The search here runs through 12 crystals of space group Fmm2, looking for a formation energy of -0.952 eV/atom within 0.040 eV/atom. Each candidate is calculated in turn with PBE, using VASP.

As a starting point, here is the volume per atom of each candidate from earlier calculations.

| candidate | volume per atom (Å³) |
|---|---|
| Nd10CrSi3Ge2 | 27.04 |
| LaGa3Co10 | 13.29 |
| Fe2Pd3Pt3 | 14.75 |
| Y2Zr3Hf2Ti | 24.19 |
| TbCr4In8 | 21.57 |
| CaGa3Co10C | 12.68 |
| Zn9Cr3Tl | 15.61 |
| CaGaSi3 | 19.34 |
| Na2SnI3Br3 | 46.06 |
| Cs2Cu2IBr5 | 34.68 |
| Cs2Au2I3Br3 | 41.04 |
| Cu2GeP2Cl2 | 21.14 |

For crystals of space group Fmm2, earlier calculations suggest that the formation energy is mostly lower when the volume per atom is larger. The choice of candidates follows that trend. To begin, Y2Zr3Hf2Ti is calculated. Its formation energy is 0.110 eV/atom. Since the value is above the target, Na2SnI3Br3 follows, its volume per atom of 46.06 Å³ being larger. It returns -0.955 eV/atom. This crystal fits, and the search ends here.